The aim is to find the pressure giving Al2Ga3Sb5 (R3m) a lattice parameter a of 4.321 Å, accurate to 0.007 Å. Each run is a PBE calculation in VASP. Any answer must be taken from the settings that can actually be run, which are 0, 1.5, 3 and 6 GPa.

The first run, at 1.5 GPa, gives 4.358 Å. As pressure usually shortens the lattice parameters, and the result so far is too high, 6 GPa is tried next. It yields 4.255 Å. A linear estimate from the last two runs gives about 3.1 GPa. The nearest setting we can use is 3 GPa, and it yields 4.319 Å. That is close enough to the target of 4.321 Å, and the search stops after three runs.

All of the runs above are collected in the following table, in the order in which they were made.

```
pressure (GPa),a (Å)
1.5,4.358
6,4.255
3,4.319
```